A search through crystals that contain copper for a wanted formation energy

The question in this part is which of 11 crystals that contain copper has a formation energy of −1.3611 eV/atom, within 0.0800 eV/atom, where the formation energy is calculated for one candidate at a time with r2SCAN in GPAW. The following table gives the mean atomic mass of each candidate, which was known before the search.

```
candidate   structure  mean atomic mass (u)
Mg2Cu3O5         Imm2                    32
Cu2Ag2TeSe       P4mm                    92
Cu2AuSn         P-6m2                   111
Al4CuPt        P4/mmm                    61
CuBiF4           R-3m                    58
Cu2Pt3          P-3m1                   142
RbCuAgBr4    P4_2/mmc                    82
CuWO4             P-1                    52
Ga2CuAuSe4        I-4                    89
TaCu3SeS3         R3m                    68
TlCu4S3        P4/mmm                    69
```

Since earlier results for crystals that contain copper show that a higher mean atomic mass generally comes with a higher formation energy, this was used as a guide in the search.

Starting with Cu2Ag2TeSe, the formation energy comes out as −0.0559 eV/atom.

Since the result is too high, I chose a crystal with a lower mean atomic mass next, namely Mg2Cu3O5 (32 u), and it gives −1.3809 eV/atom.

As this falls within the allowed deviation from −1.3611 eV/atom, this crystal is the one that was sought, and the search stopped here.